Which of 12 crystals that contain magnesium has a band gap of 2.3 eV, to within 0.2 eV? Each candidate is calculated in turn with PBEsol in Quantum ESPRESSO.

The candidates and their formation energy, taken from earlier calculations, are shown below.

\begin{tabular}{lrr}
\hline
candidate & structure & formation energy (eV/atom) \\
\hline
MgZn3O4 & Imm2 & -1.7409 \\
MgAg2SiTe4 & I-4 & -0.2222 \\
MgZn3S4 & Pm-3m & -0.7800 \\
Mg3PbTe2Se2 & Cm & -0.7992 \\
Mg3CdF8 & C2/m & -3.1760 \\
MgZn2CoF8 & P-1 & -2.4355 \\
Mg3ZnO4 & R-3m & -2.4310 \\
Mg2SiSnN4 & Pc & -0.8742 \\
MgAl2GeN4 & I-4 & -1.0642 \\
Ca2Mg2CdO5 & Immm & -2.4941 \\
Mg2CuAuSi2 & F222 & -0.0375 \\
MgAl2O4 & Imma & -3.0076 \\
\hline
\end{tabular}

In earlier results for crystals that contain magnesium, those with a higher formation energy have mostly had a smaller band gap. This trend, which holds for crystals that contain magnesium, is used to guide the choice. First, Mg3ZnO4 is calculated: 3.3 eV. The value is above the target. The next candidate has a higher formation energy: MgAl2GeN4, at -1.0642 eV/atom, which gives 3.0 eV. Since this lies above the target, the next candidate is MgZn3S4, with a higher formation energy of -0.7800 eV/atom. It gives 0.0 eV. A straight line through the last two results puts the target at a formation energy of about -0.9979 eV/atom. Of the candidates left, Mg2SiSnN4 comes nearest (-0.8742 eV/atom), and it gives 2.3 eV. This is the crystal being sought, so the search ends here.